**Finding a crystal with a given band gap among crystals of three elements**

Among 10 crystals of three elements, which one has a band gap of 3.03 eV, within 0.30 eV? To answer this, we calculate the band gap with G0W0@PBEsol in VASP 6.6.1, one candidate after another. A prior relaxation with r2SCAN provided the crystal structures.

The mean atomic mass requires no new calculation. The table shows it for every candidate.

<table>
<tr><th>candidate</th><th>structure</th><th>mean atomic mass (u)</th></tr>
<tr><td>Li2SnF6</td><td>P321</td><td>27.4</td></tr>
<tr><td>GaIn3P4</td><td>Pm</td><td>67.3</td></tr>
<tr><td>ScAlO3</td><td>cubic perovskite</td><td>24.0</td></tr>
<tr><td>Cs2SiF6</td><td>Fm-3m</td><td>45.3</td></tr>
<tr><td>Sc5GaN6</td><td>P-6m2</td><td>31.5</td></tr>
<tr><td>LiCoO2</td><td>R-3m</td><td>24.5</td></tr>
<tr><td>InCu7O4</td><td>C2/m</td><td>52.0</td></tr>
<tr><td>Rb2PtC2</td><td>P-3m1</td><td>78.0</td></tr>
<tr><td>Al3InSb4</td><td>P-43m</td><td>85.4</td></tr>
<tr><td>SnSiO4</td><td>Pc</td><td>35.1</td></tr>
</table>

Among crystals of three elements, a higher mean atomic mass mostly goes with a smaller band gap. We use this to guide the search. The search starts with LiCoO2, which gives 1.75 eV. This is too low. The next candidate should have a lower mean atomic mass. We take ScAlO3, with a mean atomic mass of 24.0 u. It gives 3.14 eV. The search is complete after two runs. This is the crystal sought.